Finding the strain along [001] under uniaxial stress that gives ZrO2 (P4_2/nmc) a target minimum optical phonon frequency

At which strain along [001] under uniaxial stress does ZrO2 (P4_2/nmc) attain a minimum optical phonon frequency of 90.53 cm⁻¹, within 2.00 cm⁻¹? PBEsol calculations in SIESTA 5.4.2 address this. Runs are available at -1, 0, +1 and +2 % and at no intermediate values.

Starting from 0 %, the result is 127.23 cm⁻¹. Above target after one run, the search continues at +1 %, with a result of 109.33 cm⁻¹. From a straight line through the two latest results, the target lies near +2.1 %. We use +2 %, the closest setting, and obtain 90.94 cm⁻¹. Since this matches the target of 90.53 cm⁻¹ within the tolerance, no further runs are needed.